This section finds the biaxial strain in the (001) plane at which the density of WMoO6 (Imma) comes to 5.453 g/cm³, within 0.010 g/cm³, using calculations with r2SCAN in VASP. Calculations are available only at -1.5, 0, +1.5 and +3 %.

The first run, at 0 %, gives 5.540 g/cm³. The value found up to this point is too high. Stretching a crystal usually lowers its density, so the search moves to +3 %, where the result is 5.352 g/cm³. The last two runs, joined by a straight line, point to about +1.4 %. The nearest setting on offer is +1.5 %. It gives 5.452 g/cm³. That is close enough to the target of 5.453 g/cm³, and the search stops here.